We search 8 crystals of space group P-43m for a minimum optical phonon frequency of 219 cm⁻¹, within 7 cm⁻¹, calculating one candidate at a time with PBEsol in VASP.

We begin from the bulk moduli obtained in earlier calculations, shown for each candidate in the table that follows.

```
candidate  bulk modulus (GPa)
SrLiIn3P4                52.5
SnC7                    283.9
Ge3C5                   221.5
Al3InAs4                 68.0
Ga4Sb3As                 55.1
TaCu3S4                  45.5
Cd4TeSe3                 49.0
Zn3CdTe4                 47.6
```

For crystals of space group P-43m, earlier results indicate that the bulk modulus and the minimum optical phonon frequency mostly rise together, with a higher bulk modulus going with a higher minimum optical phonon frequency. We let this guide the search.

We start with SnC7 and obtain a minimum optical phonon frequency of 304 cm⁻¹.

The result is too high, so we pick Ge3C5, which has a lower bulk modulus of 221.5 GPa. Its calculation gives 223 cm⁻¹.

We have therefore found the crystal in question and can stop here.